The question is at which biaxial strain in the (0001) plane the volume per atom of MoSiC2 (P3m1) reaches 11.681 Å³, within 0.020 Å³. Calculations with r2SCAN in VASP answer it. Only the settings -1.5, -0.75, 0, +0.75 and +1.5 % are available for runs.

Run 1: 0 %. Result: 11.556 Å³. Status: the value is too low. Known relation: stretching a crystal usually gives it more volume. Next setting: +1.5 %. Result: 11.795 Å³. Drawing a straight line through the last two runs puts the target at about +0.78 %. The run is made at +0.75 %, as close as possible. It gives 11.675 Å³. The target of 11.681 Å³ is met within the tolerance. The search stops here.